# Screening crystals that contain arsenic for a chosen volume per atom

Which of 11 crystals that contain arsenic has a volume per atom of 23.18 Å³, within 0.50 Å³? I calculated the volume per atom with PET-MAD-S 1.6 in UPET, one candidate at a time. The known mean atomic mass of the candidates is as follows.

| candidate | mean atomic mass (u) |
|---|---|
| Al2SbAsP2 (P3m1) | 52.10 |
| In4Sb3As (Cm) | 112.44 |
| GaIn3As2P2 (Pmm2) | 78.25 |
| CaAgAs (P6_3/mmc) | 74.29 |
| Ga5Sb4As (I-4) | 91.06 |
| Al2In4As5P (P3m1) | 76.57 |
| Ca2AsI (P3m1) | 70.49 |
| B4AsN3 (P-43m) | 20.02 |
| Ga2InSb3As2P4 (P1) | 74.44 |
| Na3AsS3 (R3c) | 34.30 |
| Al5As3P2 (R3m) | 42.16 |

For crystals that contain arsenic, earlier results indicate that a higher mean atomic mass mostly goes with a larger volume per atom, and I chose the candidates with this in mind.

For the first candidate, Ca2AsI, the volume per atom is 34.41 Å³. The result lies above the target, so the next candidate was B4AsN3, with a lower mean atomic mass of 20.02 u. Its result is 7.78 Å³. A straight line through the last two results puts the target at a mean atomic mass of about 49.21 u. Of the remaining candidates, Al2SbAsP2 comes nearest, at 52.10 u. It gives 24.55 Å³. A straight line through the last two results puts the target at a mean atomic mass of about 49.48 u. Of the remaining candidates, Al5As3P2 comes closest (42.16 u), and it gives 21.94 Å³. I made four runs in total and did not find the crystal I was looking for. By the rule behind the search and the values obtained, its mean atomic mass should lie between 42.16 u and 52.10 u. None of the candidates left untried falls in that window. The nearest value came from Al5As3P2, with 21.94 Å³.